The search covered 10 crystals that contain zinc, and the aim was a minimum direct gap of 3.507 eV, within 0.100 eV. The minimum direct gap was obtained for each candidate in turn with r2SCAN in GPAW.

Earlier calculations had already given the volume per atom for every candidate. These values are collected below.

```
candidate,volume per atom (Å³)
MgZnS2 (P4/mmm),16.931
MgZn2HgSe4 (Pmm2),25.159
ZnBeSe2 (R3m),19.921
MgZn3Te4 (Amm2),29.658
Zn3Hg3Te5S (P3m1),30.239
Mg6ZnCdO8 (P2/m),9.883
Li2ZnSiS4 (I-4),19.444
MgZnSe2 (R-3m),19.677
CaZnO2 (R3m),14.598
ZnIn2Se4 (spinel),24.799
```

For crystals that contain zinc, earlier work had found that the minimum direct gap tended to be smaller when the volume per atom was larger. This served as a guide in choosing candidates.

The search began with MgZnSe2, which gave 1.202 eV. As the value was below the target, Mg6ZnCdO8 was calculated next, having a smaller volume per atom, 9.883 Å³. It gave 3.471 eV. This crystal matched the target, and the search was complete after two runs.